Finding a crystal with a given lattice parameter c among crystals of space group Cc that contain nitrogen

The question was which of 11 crystals of space group Cc that contain nitrogen has a lattice parameter c of 5.72 Å, within 0.04 Å. The lattice parameter c was calculated with PBE in VASP 6.6.1, for one candidate at a time. The candidates are listed below together with their mean atomic mass, known from before.

```
candidate  mean atomic mass (u)
HfGeN2O                      59
Hf3RuN2                     111
HfSiN2O                      50
SiC2N4                       15
Ge2SnN4                      46
WMoN2                        77
GaIn2N3                      57
ZrSiN2O                      33
Si2GeN4                      26
TiSiN2O                      24
AlGa2N3                      35
```

Among crystals of space group Cc that contain nitrogen, earlier results indicate that the lattice parameter c is mostly larger where the mean atomic mass is higher. This served as a guide in the search. The search was started with HfGeN2O, which gave 5.46 Å. Too low a result was obtained, and the next candidate, WMoN2, was picked for its higher mean atomic mass of 77 u. Its result is 5.72 Å. This crystal is therefore the one that was looked for, and the search was ended there.